Task: find the strain along [100] under uniaxial stress at which Zr2HfNbO8 (Pmm2) has a volume per atom of 11.13 Å³, within 0.01 Å³. The runs use PBE in CP2K 2026.2. We can run the calculation at -3, -1.5, 0, +1.5 and +3 % only.

At 0 %, the first run gives 11.21 Å³. So far the value is too high. Since stretching a crystal usually gives it more volume, we move to -1.5 %. The result is 11.17 Å³. A linear estimate from the last two runs gives about -3.0 %. The closest setting we can use is -3 %. The result is 11.13 Å³. This is within the tolerance of the target value. We stop here after three runs.